The question to be answered is at which biaxial strain in the (001) plane the density of Al5Co (P2/m) reaches 3.57 g/cm³, within 0.01 g/cm³. It is answered by calculations with PBE in VASP. Calculations can be carried out at the following settings only: -1, 0, +1 and +2 %.

The first run, at 0 %, gives 3.65 g/cm³. The next setting is fixed by the observation that stretching a crystal usually lowers its density. As the present value is too high, the run is made at +2 %. It gives 3.57 g/cm³. The target of 3.57 g/cm³ is thus met within the tolerance, and the search is complete after two runs.